A survey of crystals of three elements for a target effective hole mass

Which of 14 crystals of three elements attains an effective hole mass of 0.961 mₑ, within a tolerance of 0.050 mₑ? Candidates are calculated in turn, at the LDA level in Quantum ESPRESSO 7.5. The table below lists the band gap of each candidate, taken from calculations carried out previously.

```
candidate,band gap (eV)
RbLiS (P4/nmm),2.9
KLaO2 (R-3m),3.6
AlGaO3 (R3c),4.2
KYSe2 (R-3m),1.6
RbLiSe (P4/nmm),2.4
Li4I3Br (Pm-3m),4.0
LiPN2 (I-42d),3.6
ScGaO3 (P6_3/mmc),3.1
CaMg3O8 (R-3),3.2
ZrPdGe (half-Heusler),0.7
Ca2PBr (R-3m),1.2
ZrNCl (R-3m),1.7
Zn4SeS3 (P3m1),1.6
SrHfO3 (P4/mbm),3.7
```

Earlier results for crystals of three elements show that those with a larger band gap mostly have a larger effective hole mass, and this guides the choice of candidate.

We begin with SrHfO3, which gives 1.198 mₑ. This is too high, so a crystal with a smaller band gap is taken next: ScGaO3, whose band gap is 3.1 eV. It gives 1.060 mₑ. A linear estimate places the target at a band gap of about 2.7 eV, and the remaining candidate nearest to it is RbLiS, whose band gap is 2.9 eV. Its result is 0.981 mₑ. This is the crystal that was looked for, and no further candidates need be examined.